Goal: find the pressure that gives TaVO5 (P2/m) a lattice parameter a of 3.763 Å, to within 0.007 Å. Each run is a PBEsol calculation in VASP 6.6.1. The search is limited to 0, 2.5, 5 and 10 GPa. Runs at other settings are not possible.

We start at 0 GPa. The result is 3.821 Å. So far the result is too high. We know that pressure usually shortens the lattice parameters. This points to 5 GPa, which gives 3.740 Å. The linear estimate is about 3.6 GPa. We use 2.5 GPa, the nearest setting, and obtain 3.777 Å. The search ends without a match. The target of 3.763 Å falls between the results for 2.5 GPa and 5 GPa, but both miss the tolerance. 2.5 GPa comes closest, at 3.777 Å. Linear interpolation gives about 3.4 GPa for the target.